We want to find the strain along [001] under uniaxial stress at which Si (diamond) has a transverse strain of 0.56 %, within 0.06 %. To find it, we use calculations with PBEsol, carried out in Quantum ESPRESSO 7.5. Calculations are available only at the following settings: -2, -1, +1 and +2 %.

We start at +1 % and obtain −0.28 %. The value so far is too low. Since a crystal that is stretched in one direction usually shrinks across it, the next setting should lie on the side this indicates, so we try −2 %. It gives 0.59 %.

This is within the tolerance of the target, so the search ends here. By interpolation between the runs, we can estimate that exactly 0.56 % is reached at about −1.90 %.